Out of 13 crystals of space group Amm2, the aim was to find one with a Debye temperature of 507 K, allowing 20 K. Candidates were calculated one after another with MACE-MPA-0 in MACE 0.3.16.

From earlier calculations, the mean nearest-neighbour distance was available for all candidates, as shown here.

```
candidate	mean nearest-neighbour distance (Å)
Li8SiGeO8	1.84
FeCo2Mo3B3	2.22
PtIr3Si2Ge2	2.51
Th2Al5Pt	2.79
MgZnCd2S4	2.45
BaSrCu2Ge6	2.70
Mn3Al2Re	2.45
La3Rh3SnSb2	2.93
HfTiPb2O6	2.03
Mn3Au3Sn2	2.80
Cs2Y2Hg2SeS5	2.76
TaNbMo2P4	2.46
Sr2HfTiO6	2.09
```

For crystals of space group Amm2, earlier results indicated that a larger mean nearest-neighbour distance mostly went with a lower Debye temperature. We used this to choose among the candidates.

For the first candidate, PtIr3Si2Ge2, the calculation gave 291 K. The value lay below the target, so the search moved to a smaller mean nearest-neighbour distance. For Sr2HfTiO6, with 2.09 Å, the calculation gave 498 K. The value was close enough to 507 K, and the search stopped with this crystal.